We want to find the biaxial strain in the (001) plane at which NbMoN2 (Imm2) has a density of 8.937 g/cm³, allowing a tolerance of 0.030 g/cm³. The calculations use PBEsol in VASP 6.6.1. The calculations are restricted to the following settings: -1.5, 0, +1.5 and +3 %.

A first calculation at +1.5 % gives a value of 8.594 g/cm³.

Because stretching a crystal usually lowers its density, a result that is too low tells us which side of the range to try next. We therefore choose 0 % and obtain 8.774 g/cm³.

Drawing a straight line through the two most recent points gives roughly −1.4 % for the target. The closest setting we can use is −1.5 %, and it yields 8.958 g/cm³.

That meets the target: at −1.5 %, the value is 8.958 g/cm³.